Which of the crystals of three elements has the mean nearest-neighbour distance we need

This search covers 11 crystals of three elements and looks for a mean nearest-neighbour distance of 2.38 Å within 0.03 Å, using LDA as implemented in SIESTA for one candidate after another.

Each candidate's mean atomic mass is known in advance and given below.

| candidate | structure | mean atomic mass (u) |
|---|---|---|
| Ga2GeTe4 | R-3m | 103.21 |
| Al2RhRu | P4/mmm | 64.49 |
| TaW3Mo2 | Cm | 154.06 |
| Co5RuW2 | Amm2 | 95.43 |
| MgZnO2 | P3m1 | 30.42 |
| LiAlAg2 | Heusler | 62.42 |
| MoTeS | P6_3mc | 85.20 |
| RuBiO3 | P4mm | 71.61 |
| RbInS2 | I-42d | 66.10 |
| MoTeSe | Pnma | 100.84 |
| BiTeF | P6_3mc | 118.53 |

A useful guide for crystals of three elements: in earlier results, a higher mean atomic mass mostly came with a larger mean nearest-neighbour distance. We choose candidates with this in mind.

Our first calculation is for MoTeSe: 2.62 Å.

Above target, so we go to RuBiO3, whose mean atomic mass is lower at 71.61 u. Result: 2.06 Å.

Drawing a straight line through the last two points, we expect the target near a mean atomic mass of 88.31 u. So we take MoTeS (85.20 u) and get 2.51 Å.

Closing this search with no result. The mean atomic mass we need lies between 71.61 u and 85.20 u, judging from the results and from the rule we used to choose candidates. There is no candidate left untried in that range. Our best result was 2.51 Å, obtained for MoTeS.